## Which biaxial strain in the (0001) plane gives the strain normal to the plane we want for SnS2 (CdI2 type)

Goal: find the biaxial strain in the (0001) plane that brings the strain normal to the plane of SnS2 (CdI2 type) to -1.6 %, give or take 0.2 %. Method: SevenNet-l3i5+D3(BJ), code: SevenNet. Runs are possible only at -2, -1, +1 and +2 %.

Starting point: +2 %, which gives -2.0 %. Our last value was too low, and since a crystal that is stretched in a plane usually gets thinner across it, we know where to look next. The run at -1 % gives 0.9 %.

With the target bracketed by the runs at -1 % and +2 %, +1 % is the natural next choice. It gives -1.0 %. The search ends without a match. The target of -1.6 % lies between the results for +1 % and +2 %, which are neighbouring settings, but neither result is within the tolerance. The closer one is +2 %, with -2.0 %. A straight line between the two results reaches the target at about +1.6 %.

All runs from the steps above are gathered here in order of execution.

| strain (%) | normal strain (%) |
|---|---|
| 2 | -2.0 |
| -1 | 0.9 |
| 1 | -1.0 |